**The density of KF (rock salt) as a function of share of K replaced by Rb**

The aim is to find the share of K replaced by Rb that brings the density of KF (rock salt) to 3.64 g/cm³ within 0.07 g/cm³, using PBEsol calculations performed in Quantum ESPRESSO 7.5. The available runs are restricted to the settings 0, 25, 50, 75 and 100 %.

The first run, at 100 %, gives 3.93 g/cm³. Because the initial run was made at the extreme setting and its value was too high, the search could continue in one direction only. At 75 % the value is 3.63 g/cm³. This meets the target within the tolerance, and the search is concluded.